For NbW2Mo3 (Cmm2), which biaxial strain in the (010) plane gives an in-plane stress of 5.41 GPa, within 1.00 GPa? Each run is a PET-MAD-S 1.6 calculation in UPET. Only the following settings are available: -3, -1.5, +1.5 and +3 %.

The first run is at +3 %. It gives 9.47 GPa. Because more stretching needs more tensile stress and the current value is too high, the next setting to try is +1.5 %. This yields 4.96 GPa. The result is close enough to the target 5.41 GPa. No further run is needed.